Finding the pressure that gives V2Ni (antifluorite) a chosen Fermi velocity

My aim was to find the pressure for which the Fermi velocity of V2Ni (antifluorite) comes to 2.52 ×10⁵ m/s with an accuracy of 0.01 ×10⁵ m/s. I did this with PBE in VASP. I could only run the calculations at 0, 3, 6 and 12 GPa.

At 0 GPa, where I began, the value came out as 2.31 ×10⁵ m/s.

Since I had started at one end of the range and the result was too low, I could only move in one direction. I chose 3 GPa next, and it gave 2.37 ×10⁵ m/s.

A linear estimate from the last two runs put the target at about 10.5 GPa. I could not use that value exactly, so I ran 12 GPa instead and obtained 2.52 ×10⁵ m/s.

That is close enough to the target of 2.52 ×10⁵ m/s, and the search ended after three runs.